At which biaxial strain in its plane does ZrSn3S8 (single layer) reach an ionisation energy of 6.94 eV, within 0.02 eV? Runs with rSCAN in GPAW 26.7.0 answer this. Structures were relaxed beforehand with r2SCAN. Only -2.4, -1.2, 0, +1.2 and +2.4 % are open for calculation.

Run 1: 0 %, result 7.03 eV.
The value is above target. To find the direction, a second run at -2.4 % gives 6.86 eV.
A straight line through the last two runs reaches the target near -1.3 %. Nearest available setting -1.2 % gives 6.95 eV.
This is within tolerance of the target, so the search ends.